Which of 8 crystals of the Cu3Au type that contain platinum has a maximum atomic spin moment of 2.04 μB, within 0.10 μB? The maximum atomic spin moment is calculated for one candidate at a time with r2SCAN in the unnamed code.

For each candidate, earlier calculations provide the volume per atom:

```
candidate  volume per atom (Å³)
GdPt3                      17.5
Fe3Pt                      13.1
Co3Pt                      12.2
VPt3                       14.8
CoPt3                      14.5
FePt3                      14.7
NiPt3                      14.3
MnPt3                      14.9
```

Earlier results for crystals of the Cu3Au type that contain platinum show that those with a larger volume per atom mostly also have a larger maximum atomic spin moment. This guides the choice of candidates.

First comes GdPt3, whose maximum atomic spin moment comes out as 7.01 μB. Too high. Moving to a smaller volume per atom, the next choice is Fe3Pt (13.1 Å³), which yields 3.09 μB. For Co3Pt, chosen for its smaller volume per atom of 12.2 Å³ after a result that was too high, the calculation gives 2.08 μB. That is close enough to 2.04 μB, so the search stops after three runs.